Screening films with (010) faces for a target electron affinity

Which of 11 films with (010) faces has an electron affinity of 4.4 eV within 0.1 eV is determined by PBE calculations in GPAW 26.7.0, one candidate at a time. Before the calculations, each structure was relaxed with PBEsol. The table lists the band gap of the candidates, taken from earlier calculations.

```
candidate          crystal structure                     film  band gap (eV)
GaCuSeS(010)                      Cc                    7.7 Å          1.320
Al2Ga4Sb3As3(010)                 Cm                   12.5 Å          0.660
Sc2Al4Ga3N9(010)                   –  14 Å, Sc at the surface          1.420
Ge2SiN4(010)                  P2_1/m                    7.6 Å          1.039
SrSnO2(010)                   P2_1/m                    8.9 Å          2.003
Si4Ge3SnC2(010)                   Cm                    3.6 Å          0.858
ScAlIn2N4(010)                     –   9 Å, Al at the surface          0.807
CdBiBrO2(010)                 P2_1/m                    6.3 Å          2.925
TaAlO4(010)                     Pbcn                    5.6 Å          4.349
GaHO2(010)                      Pnma                    7.4 Å          2.603
GaAlN2(010)                   Pmc2_1                    5.4 Å          2.358
```

For films with (010) faces, earlier results show that a larger band gap mostly goes with a smaller electron affinity, and the choice of candidates follows this.

The search begins with Ge2SiN4(010), at 4.8 eV.

The value is above the target. A candidate with a larger band gap, Sc2Al4Ga3N9(010) at 1.420 eV, gives 1.9 eV.

By a straight line through the two latest results, the target lies near a band gap of 1.092 eV. GaCuSeS(010), at 1.320 eV, is nearest and gives 3.9 eV.

No untried candidate has a band gap between 1.039 eV and 1.320 eV, the interval that the results and the search rule give for a target of 4.4 eV. The search therefore stops here. The nearest value was 4.8 eV, for Ge2SiN4(010).